Search over biaxial strain in the (11-20) plane for a target longitudinal speed of sound of NaTaN2 (R-3m)

For NaTaN2 (R-3m), the biaxial strain in the (11-20) plane is varied until the longitudinal speed of sound comes to 6.18 km/s within 0.02 km/s. Method: PBEsol, program: Quantum ESPRESSO. The available settings are limited to -2.4, -1.6, -0.8 and 0 %.

The search begins at 0 %, which gives 5.85 km/s. The first run was made at an end of the available range and gave a value that was too low, so only settings on one side remain. -0.8 % was run next and gave 5.96 km/s.

The last two runs, joined by a straight line, put the target near -2.40 %. At -2.4 %, the nearest available setting, 6.19 km/s is obtained. The result lies within the tolerance of the target, so the search was ended after three runs.